## Density of states near the Fermi level of ReWSe2S2 (P-6m2) as a function of biaxial strain in the (0001) plane: locating a target value

Using CP2K 2026.2 with optB88-vdW, a series of runs is made to locate the biaxial strain in the (0001) plane at which the density of states near the Fermi level of ReWSe2S2 (P-6m2) matches 0.65 states/eV per atom to within 0.01 states/eV per atom. Only the settings 0, +0.75, +1.5 and +2.25 % are available for these runs.

The first run, at 0 %, gives 0.45 states/eV per atom. The first run was made at one end of the range of settings, and its value came out too low. Only settings on one side of it therefore remain, so +0.75 % was run next, giving 0.51 states/eV per atom. Fitting a straight line to the last two results puts the target at roughly +2.50 %. The closest setting that can be used is +2.25 %, and it gives 0.65 states/eV per atom. With this the target of 0.65 states/eV per atom is met to within tolerance, and no further runs are needed.